# Tuning the mean nearest-neighbour distance of Nb3Al2Mo3 (R32) by biaxial strain in the (0001) plane

The aim is to find the biaxial strain in the (0001) plane at which Nb3Al2Mo3 (R32) has a mean nearest-neighbour distance of 2.591 Å, within 0.002 Å. Method: PBEsol in VASP. The search is limited to -2, -1, 0, +1 and +2 %, as runs at other settings are not possible.

At +2 % the result is 2.598 Å. The current value is too high. It is known that stretching a crystal usually moves its atoms apart. This points to +1 %, and the run there gives 2.591 Å. Close enough to the target. Search finished after two runs.